## Adjusting biaxial strain in the (010) plane to reach a chosen band gap for Ca4GeN4 (P2_1/c)

For Ca4GeN4 (P2_1/c), at which biaxial strain in the (010) plane does the band gap come to 1.42 eV within 0.01 eV? This is settled by PBEsol calculations in the unnamed code. We can run at -3, -1.5, 0, +1.5 and +3 % and at no other settings.

A first calculation at 0 % comes out at 1.47 eV. As the value is too high and a single run gives no direction, the next run is at +1.5 %. It comes out at 1.43 eV. That is near enough to 1.42 eV. Search finished after two runs.